The question addressed here is which of 10 germanium-doped crystals reaches a substitution energy of 1.396 eV, allowing a deviation of 0.200 eV. Candidates were calculated singly with PET-MAD-S 1.6 in UPET.

Earlier calculations provide the change in volume per atom for every candidate, as given in the following table.

```
candidate	crystal structure	defect	change in volume (%)
AlCo2Si2	P-3m1	Ge-doped, cell of 45 atoms	0.5
Sc3AlN4	Cmmm	Ge-doped, cell of 32 atoms	5.5
AlCu	C2/m	Ge-doped, cell of 30 atoms	0.2
Ga3AsPN	P3m1	Ge-doped, cell of 24 atoms	1.0
GaInN2	Cm	Ge-doped, cell of 36 atoms	-0.2
NaAlO2	R-3m	Ge-doped, cell of 64 atoms	1.1
SnAs	rock salt	Ge-doped, cell of 32 atoms	0.0
Ga2InAs2P	Imm2	Ge-doped, cell of 30 atoms	0.9
Ga2PN	R3m	Ge-doped, cell of 28 atoms	0.5
GaIn2P3	P3m1	Ge-doped, cell of 24 atoms	-2.0
```

For germanium-doped crystals, earlier results indicate that the substitution energy is mostly higher where the change in volume per atom is larger. The choice of candidates follows this tendency.

For Ge-doped AlCo2Si2, the first candidate, the calculated substitution energy is 0.758 eV. The next candidate is Ge-doped Ga3AsPN, selected for its larger change in volume per atom of 1.0 %, since the previous value was too low. Its result is 1.931 eV. Linear estimate from the last two points: target at a change in volume per atom of about 0.8 %. Closest remaining candidate: Ge-doped Ga2InAs2P, at 0.9 %. Result: 1.462 eV. Since the value is within the tolerance, this crystal is identified as the one sought, and no further candidates need to be examined.